## Reaching a target mean nearest-neighbour distance in CdTe (P3_121) by adjusting the biaxial strain in the (10-10) plane

This section asks what biaxial strain in the (10-10) plane brings the mean nearest-neighbour distance of CdTe (P3_121) to 2.8278 Å. A tolerance of 0.0020 Å applies, and the calculations use bond-order in LAMMPS 22 Jul 2025. Calculations are available only at -3, -1.5, 0 and +1.5 %.

The first setting tried is 0 %. It gives 2.8494 Å. The value so far is too high. It is known that stretching a crystal usually moves its atoms apart. The next run therefore uses -1.5 %, which gives 2.8278 Å. The target of 2.8278 Å is thus met within the tolerance. The search ends after two runs.